The biaxial strain in the (110) plane at which the density of Ba2HfTiO6 (P4/mmm) reaches 7.431 g/cm³, within 0.010 g/cm³, was sought by calculations at the PBEsol level with Quantum ESPRESSO. Runs are available at -2.4, -1.6, -0.8 and 0 % only.

The first run, at 0 %, gave 7.350 g/cm³. So far the result is too low. It is known that stretching a crystal usually lowers its density. Accordingly, -1.6 % is chosen as the next setting, and 7.515 g/cm³ is obtained.

According to a straight line through the last two runs, the target lies at about -0.79 %. The closest setting available, -0.8 %, gave 7.433 g/cm³. The tolerance is met, and the search is concluded with three runs in total.